This entry seeks, among 8 crystals of three elements, one with a band gap of 4.07 eV, within 0.10 eV. The band gap is calculated for one candidate at a time with PBEsol0 in VASP. The crystal structures had been relaxed with r2SCAN before these calculations. The mean atomic mass of each candidate is already known:

```json
[
  {"candidate": "Na4CuO3", "structure": "Cc", "mean atomic mass (u)": 25},
  {"candidate": "ScInO3", "structure": "R-3", "mean atomic mass (u)": 42},
  {"candidate": "MnSO4", "structure": "Cmcm", "mean atomic mass (u)": 25},
  {"candidate": "BaTiO3", "structure": "cubic perovskite", "mean atomic mass (u)": 47},
  {"candidate": "Zn4Se3S", "structure": "P-43m", "mean atomic mass (u)": 66},
  {"candidate": "Sc2TeS2", "structure": "Immm", "mean atomic mass (u)": 56},
  {"candidate": "Mg5TeSe4", "structure": "I-4m2", "mean atomic mass (u)": 57},
  {"candidate": "Zn5TeSe4", "structure": "I-4m2", "mean atomic mass (u)": 77}
]
```

For crystals of three elements, earlier results show that the band gap is mostly smaller where the mean atomic mass is higher. This rule guides which candidate comes next. The search opens with MnSO4, whose band gap comes out as 5.65 eV. Too high a value calls for a higher mean atomic mass. The candidate BaTiO3, with 47 u, is calculated next and gives 3.83 eV. A straight line through the last two results puts the target at a mean atomic mass of about 44 u. Of the remaining candidates, ScInO3 comes nearest (42 u) and gives 5.50 eV. For a target of 4.07 eV, the results and the search rule narrow the mean atomic mass to the range from 42 u to 47 u. No remaining candidate lies in that range. The nearest value found belongs to BaTiO3: 3.83 eV.